The aim of this search is to find the strain along [110] under uniaxial stress at which the mean nearest-neighbour distance of ZrFe2 (cubic Laves) reaches 2.619 Å, within 0.002 Å. Each run is a MACE-MPA-0 calculation in MACE 0.3.16. Only the settings -2.25, -1.5, -0.75 and 0 % can be computed.

The first run, at 0 %, gives 2.643 Å.

A result that is too high can be corrected with a known relation, namely that stretching a crystal usually moves its atoms apart. Following it, the search continues at −0.75 %, which gives 2.631 Å.

The last two results define a straight line that reaches the target at about −1.50 %. Since the closest setting available is −1.5 %, the next run uses it and gives 2.620 Å.

The search is complete after three runs, because this value is within the tolerance.